GPAW calculations with PW91 guide the search. The target is a lattice parameter a of 2.892 Å for LiInO (P4/mmm), within 0.007 Å. We vary the pressure. The runs exist for 0, 2.5, 5, 7.5 and 10 GPa, and for no other settings.

We start at 0 GPa. The result is 3.037 Å. Physics points the way here: pressure usually shortens the lattice parameters. With the value too high, we pick 5 GPa. The result is 2.955 Å. The linear estimate from the last two runs is about 8.8 GPa. The nearest setting we can use is 10 GPa. The result is 2.896 Å. This is close enough. We end the search here.

Here are all the runs in order.

| pressure (GPa) | a (Å) |
|---|---|
| 0 | 3.037 |
| 5 | 2.955 |
| 10 | 2.896 |